At which volume per atom does the band gap of AlP (zinc blende) come to 1.77 eV, within 0.01 eV? We run RPBE+D3(BJ) calculations in VASP to find out. At present the workflow accepts just the settings 19.032, 19.437, 19.841, 20.246, 21.056 and 21.461 Å³.

We begin with a run at 20.246 Å³, which gives 1.65 eV. Since the value is too low and one point gives no direction, we make a second run at 19.841 Å³. It yields 1.60 eV. The last two runs define a straight line that meets the target at roughly 21.22 Å³. We take 21.056 Å³, the nearest available setting, and obtain 1.73 eV. By a linear estimate, the target lies at about 21.43 Å³. The run at 21.461 Å³, the nearest available setting, gives 1.77 eV. That meets the tolerance, and the search for 1.77 eV ends here.